The aim is a volume per atom of 31.44 Å³ for TlBr (rock salt), within 0.20 Å³. The share of Br replaced by Cl required is searched for with PBEsol in GPAW 26.7.0. No settings other than 0, 25, 50, 75 and 100 % were considered in the runs.

A first run at 0 % gives 35.19 Å³.

A value that is too high was obtained in the first run, which used the extreme setting. Only one side is therefore left, and 25 % is run next, giving 34.37 Å³.

The setting is moved on in the same direction to 50 %, as the last step was too short. The result is 33.48 Å³.

Since the last step fell short, the setting is moved further in the same direction, to 100 %. This yields 31.53 Å³.

This result lies within the tolerance, so no further runs are made.